The question is which of 15 crystals that contain aluminium has a formation energy of −2.1378 eV/atom. A tolerance of 0.1000 eV/atom is allowed. Each candidate is calculated one at a time with PBE in CP2K 2026.2.

Earlier calculations give the mean nearest-neighbour distance of each candidate. The table lists these values.

| candidate | structure | mean nearest-neighbour distance (Å) |
|---|---|---|
| AlInSbN | R3m | 2.18 |
| YScAl2N4 | Cmmm | 2.21 |
| Al5NiRh2 | Pmm2 | 2.52 |
| Al4AsP3 | P-4m2 | 2.40 |
| AlIn3SbN3 | Pmm2 | 2.16 |
| YScAlBiO6 | R3 | 2.05 |
| Al10CoW | R-3 | 2.68 |
| SrAlGeH | P3m1 | 2.14 |
| Al3InSb2As2 | Fmm2 | 2.58 |
| Al3Ga2InP6 | P31m | 2.40 |
| ScAl2InN4 | R3m | 2.15 |
| Sc3AlO6 | R3 | 1.99 |
| AlMo3 | Pm-3n | 2.56 |
| Al5Cu | P2/m | 2.73 |
| La2AlPtGe2 | Imm2 | 2.76 |

Among crystals that contain aluminium, a larger mean nearest-neighbour distance mostly goes with a higher formation energy. Earlier results show this. We use it to pick the next candidate. The first calculation is for SrAlGeH. It yields −0.5036 eV/atom. The result lies above the target. So we move to a smaller mean nearest-neighbour distance. Sc3AlO6, with 1.99 Å, gives −3.3589 eV/atom. The last two results define a straight line. It reaches the target at a mean nearest-neighbour distance of roughly 2.05 Å. The nearest candidate left is YScAlBiO6, at 2.05 Å, which gives −2.6352 eV/atom. Conclusion: the search finds no crystal. The target is −2.1378 eV/atom. By the results and the search rule, this requires a mean nearest-neighbour distance between 2.05 Å and 2.14 Å. No untried candidate has a mean nearest-neighbour distance in that range. YScAlBiO6 came closest, with −2.6352 eV/atom.